## Matching a set net spin moment per atom among crystals that contain iron

The task is to find, among 10 crystals that contain iron, one whose net spin moment per atom is 0.30 μB within 0.07 μB. Calculations use PBE in VASP, one crystal at a time. All crystal structures had first been relaxed with PBEsol. The density of states near the Fermi level of each candidate, known from earlier calculations:

```
candidate           DOS within 0.2 eV of the Fermi level (states/eV per atom)
RbFe2As2 (I4/mmm)                                                        0.79
InFe2Sb (P2_1)                                                           1.02
MnIn2FeCu4 (R-3m)                                                        0.59
FeMoSi2 (P2_1)                                                           0.76
Fe4Pt (I4/mmm)                                                           1.04
Fe2Ni3Pt3 (P4mm)                                                         0.89
MnFe3Pd2Pt2 (Pmmm)                                                       1.08
Fe5CoNiPt (P4/mmm)                                                       0.97
Fe2CoNi5 (Pmmm)                                                          0.64
TaFeGe2O6 (P4/mmm)                                                       0.43
```

Earlier results for crystals that contain iron show that those with a higher density of states near the Fermi level mostly have a larger net spin moment per atom. This guides the choice here.

1. First: MnFe3Pd2Pt2, with a net spin moment per atom of 1.67 μB.
2. The result exceeds the target, so the search moves to a lower density of states near the Fermi level: Fe2CoNi5 (0.64 states/eV per atom) yields 1.28 μB.
3. Too high. Next comes TaFeGe2O6, with a lower density of states near the Fermi level of 0.43 states/eV per atom, giving 0.24 μB.

This is the crystal the search was for, and no further candidate is checked.